Matching a wanted elastic constant C33 within crystals that contain gallium

We search 11 crystals that contain gallium for an elastic constant C33 of 502.0 GPa, allowing 3.0 GPa. The elastic constant C33 of each candidate is computed separately with PET-OMAD-S in UPET. Below is the mean nearest-neighbour distance of each candidate, as obtained in earlier calculations.

```
candidate   structure  mean nearest-neighbour distance (Å)
GaAlSb2          P3m1                               2.6520
AlGaHgTe4         I-4                               2.6608
Ga4In3Sb7         R3m                               2.6915
LaGa2N3         P-3m1                               2.2305
AlGaIn2S6          R3                               2.4333
Ga6SbAs4P          R3                               2.4290
Al4GaAs2P3        R3m                               2.3890
LiHfGa          P-6m2                               2.6333
SrGa2Au3       P6/mmm                               2.7639
GaInSe2        P4/mmm                               2.8188
GaInBAs3         P3m1                               2.2992
```

Among crystals that contain gallium, a larger mean nearest-neighbour distance has mostly gone with a lower elastic constant C33 in earlier results, and the search uses this as a guide.

The first candidate is AlGaIn2S6, and its elastic constant C33 comes out as 129.1 GPa.

The value is short of the target, so we pick LaGa2N3, whose mean nearest-neighbour distance is smaller at 2.2305 Å. The calculation gives 503.3 GPa.

The result is close enough to 502.0 GPa, and this crystal completes the search.